Among 13 crystals of space group P2/m, we look for a Young's modulus of 87.62 GPa within 10.00 GPa, computing each candidate with MACE-MPA-0 in MACE.

The following table gives the mean nearest-neighbour distance of the candidates, as obtained in earlier calculations.

| candidate | mean nearest-neighbour distance (Å) |
|---|---|
| Y6ScInN8 | 2.3978 |
| HfTiTa4Nb4C10 | 2.2281 |
| Ni2Pt3Ru5 | 2.5869 |
| HfGeSn2O8 | 2.0141 |
| RhIr3O8 | 1.9770 |
| Sn4Pb2Se3S3 | 2.9899 |
| Y2GaInN4 | 2.3161 |
| TaMoAs4 | 2.5967 |
| Ta12AlAgPt2 | 2.6477 |
| SiSn3O8 | 1.9546 |
| Ge2Sn4Se3S3 | 2.8823 |
| Y2Sc2AlInP6 | 2.7006 |
| TiNb2Re | 2.6963 |

Among crystals of space group P2/m, a larger mean nearest-neighbour distance has mostly gone together with a lower Young's modulus in earlier results, and the search makes use of this.

Candidate one is Sn4Pb2Se3S3, which yields 55.46 GPa. Since the result is too low, we go to a smaller mean nearest-neighbour distance: Ge2Sn4Se3S3, at 2.8823 Å, gives 61.14 GPa. A linear estimate from the last two results places the target near a mean nearest-neighbour distance of 2.3807 Å. We take Y6ScInN8, the closest remaining candidate at 2.3978 Å, and obtain 266.37 GPa. From a linear estimate through the last two points, the target lies at a mean nearest-neighbour distance of about 2.8198 Å. Y2Sc2AlInP6, at 2.7006 Å, comes closest and returns 92.48 GPa. The value meets the target of 87.62 GPa within the tolerance, so this crystal is the one we want.